### Finding the pressure at which ScAlN2 (P3m1) reaches a target volume per atom

At which pressure does the volume per atom of ScAlN2 (P3m1) come to 11.95 Å³, within 0.03 Å³? This was determined from PBE calculations in SIESTA 5.4.2. Within this study, runs can be made at 0, 3, 6 and 9 GPa and at no other setting.

A first calculation at 0 GPa results in 12.63 Å³.

At this stage the result was too high. It is known that pressure lowers the volume per atom, so 3 GPa was chosen next, giving 12.39 Å³.

A straight line through the last two runs reaches the target at about 8.5 GPa. The nearest available setting, 9 GPa, gives 11.96 Å³.

This lies within the tolerance, and the search for 11.95 Å³ ended after three runs.